## The biaxial strain in the (001) plane needed for a chosen density in CoWP (Pnma)

The question is at which biaxial strain in the (001) plane the density of CoWP (Pnma) reaches 12.610 g/cm³, within 0.030 g/cm³. We answer it with WC calculations in SIESTA 5.4.2. The settings we can actually compute are -1.5, 0, +1.5 and +3 %, and no others.

Starting from +1.5 %, we obtain 12.400 g/cm³. The current value is too low, and stretching a crystal usually lowers its density. So the next run uses −1.5 %. The result is 12.844 g/cm³. Drawing a line through the last two points puts the target near +0.1 %. We take 0 %, the closest option, and get 12.628 g/cm³. 0 % gives 12.628 g/cm³, which is within range of 12.610 g/cm³. We are done after three runs.